The aim is to set the biaxial strain in its plane so that GaS (single layer) reaches a minimum direct gap of 1.77 eV, to within 0.04 eV. Calculations with PBE in GPAW 26.7.0 are used for this. Bear in mind that the runs are limited to 0, +1.2, +2.4 and +3.6 %.

A first calculation at 0 % gives 2.31 eV. The first setting was the outermost one available. Its value was too high. So the remaining choices all lie on one side. We try +1.2 % next and obtain 2.02 eV.

A straight line through the last two runs reaches the target at about +2.2 %. The nearest setting available is +2.4 %. It gives 1.76 eV. This is within the tolerance, so the search ends.

All of these runs are collected in the following table. They appear in the order they were carried out.

```
strain (%)  minimum direct gap (eV)
0                              2.31
1.2                            2.02
2.4                            1.76
```